We look for a crystal with a band gap of 0.706 eV, give or take 0.100 eV, among 13 crystals that contain zinc. Each candidate is calculated in turn with PBE in SIESTA. The candidates and their mean nearest-neighbour distance, as known from earlier calculations, are these:

```
candidate	structure	mean nearest-neighbour distance (Å)
Na6ZnGa2	R-3m	2.92
ZnPbSeS	Pmm2	2.57
MgZnO2	P4/mmm	2.15
Zn2Al3GaO8	R-3m	1.95
NaZn2CuH6	Fm-3m	1.95
ZnRh2O4	spinel	2.04
ZnAl2	P-3m1	2.81
Zn4Ag2AuPt	Pmmm	2.72
MgZnO2	Pmn2_1	2.00
Zn2TeSe	P3m1	2.53
Zn2SnO3	C2	2.03
LiZn2Au	Heusler	2.67
Ca5ZnO6	P2/m	2.35
```

In crystals that contain zinc, as earlier results show, the band gap mostly decreases as the mean nearest-neighbour distance becomes larger. This served as our guide in the search.

1. First we calculate LiZn2Au and obtain 0.000 eV.
2. The result is below the target. We therefore pick Zn2TeSe, whose mean nearest-neighbour distance is smaller at 2.53 Å, and obtain 0.708 eV.

This crystal is the one the search was after. Finding it took two runs in total.